At which pressure does the mean nearest-neighbour distance of AlPt (P2_13) come to 2.542 Å, within 0.001 Å? I used EAM calculations in LAMMPS to find out. I can only run the calculation at the following settings: 0, 1.5, 3 and 6 GPa.

My first run was at 0 GPa, and the result is 2.561 Å.

The current value is too high. From physics, pressure usually brings the atoms closer together. The next setting is therefore 1.5 GPa, and there the value is 2.555 Å.

The linear estimate from the last two runs is about 4.8 GPa. I used 6 GPa, the nearest setting available, and it gives 2.542 Å.

I accepted this value, since it lies within the tolerance, and made no further runs.